Finding the biaxial strain in the (010) plane at which La2TaSbO8 (Cm) reaches a target effective electron mass

Here is how I found the biaxial strain in the (010) plane at which La2TaSbO8 (Cm) has an effective electron mass of 1.367 mₑ, to within 0.003 mₑ. All runs were done with PBEsol in CP2K. Bear in mind that the calculations can be set up at -1, 0, +1 and +2 % and at no other settings.

At 0 %, the first calculation came out at 1.393 mₑ. It was too high, and without a second point I had no idea which way to go, so I ran -1 % as well, giving 1.443 mₑ. That step went the wrong way, so I tried +1 %, on the other side, which gave 1.365 mₑ. Since this lies within the tolerance, the search was complete after three runs.